A search was made for the biaxial strain in the (100) plane that brought the strain normal to the plane of TiO2 (P4_2/mnm) to 3.77 %, within 0.40 %, using calculations with LDA in SIESTA. The calculations were restricted to -3, -1.5, +1.5 and +3 %, and no other settings were available.

A first calculation was carried out at +1.5 % and gave −2.08 %. The current value was too low, and because a crystal that is stretched in a plane usually gets thinner across it, the search turned to the side this implied. At −1.5 % the result was 2.00 %.

Drawing a straight line through the two most recent results gave an estimate of about −2.8 %. At −3 %, the nearest setting available, the value was 3.75 %. This value satisfied the tolerance set for the target, and the search finished after three runs in total.

The runs were made in the order shown in the table below.

| strain (%) | normal strain (%) |
|---|---|
| 1.5 | −2.08 |
| −1.5 | 2.00 |
| −3 | 3.75 |